Setting the transverse strain of Ge (diamond): a search over strain along [111] under uniaxial stress

Ge (diamond): the strain along [111] under uniaxial stress is sought at which the transverse strain equals −0.143 % within 0.030 %. Runs use MACE-MPA-0 in MACE. Runs are available only at -1.6, -0.8, +0.8 and +1.6 %.

Starting at −0.8 %, the calculation gives 0.168 %. The value is too high. Since a crystal that is stretched in one direction usually shrinks across it, the next setting is +1.6 %, which gives −0.312 %. The last two runs, joined by a straight line, put the target near +0.75 %. The run at +0.8 %, the closest setting available, gives −0.159 %. This is within tolerance. The search ends.